The aim is to find the biaxial strain in the (001) plane at which SiGe3Sn2N8 (C2) has a band gap of 0.90 eV, to within 0.03 eV. The runs use PBE in VASP. Only the settings 0, +1.2, +2.4 and +3.6 % are available, so the search is limited to these values.

We start at +2.4 % and get 0.80 eV. That is too low. One run does not show which way to go, so a second run follows at +3.6 %. It gives 0.60 eV. Since the step went the wrong way, we run at 0 % on the opposite side and get 1.08 eV. A straight line through the last two runs reaches the target at about +1.4 %. The nearest available setting is +1.2 %, which gives 0.97 eV. Between the neighbouring settings +1.2 % and +2.4 % lies the target of 0.90 eV, and neither result is within the tolerance. The nearest is +1.2 %, at 0.97 eV. Linear interpolation between the two results places the target at roughly +1.7 %.